The aim was to find the biaxial strain in the (001) plane at which the strain normal to the plane of PbSe (rock salt) reached -0.189 %, within 0.030 %. Calculations with PW91 in VASP were used. Runs were possible only at -1.6, -0.8, +0.8 and +1.6 %.

The search started at -0.8 %, which gave 0.173 %.

It is known that a crystal that is stretched in a plane usually gets thinner across it. Because the current value was too high, +1.6 % was chosen next. It gave -0.339 %.

The last two results, joined by a straight line, pointed to about +0.90 %. The nearest setting was +0.8 %, which gave -0.170 %.

This was within the tolerance, and the search for -0.189 % ended after three runs.